# Finding the pressure that gives Y2C (R-3m) a chosen change in volume per atom

What pressure brings the change in volume per atom of Y2C (R-3m) to −6.24 %? We accept anything within 0.30 % and find it with PBEsol calculations in the unnamed code. The settings we can run are 1.5, 3, 4.5 and 6 GPa, and those are the only ones available to us.

We begin at 3 GPa, which gives −4.38 %. That is too high, and from one run we can't tell which way to go. So we try 1.5 GPa as well, which gives −2.32 %. Putting a straight line through the last two results puts the target at roughly 4.4 GPa. The closest setting is 4.5 GPa, and there we get −6.28 %. That is within the tolerance, and the search stops after three runs.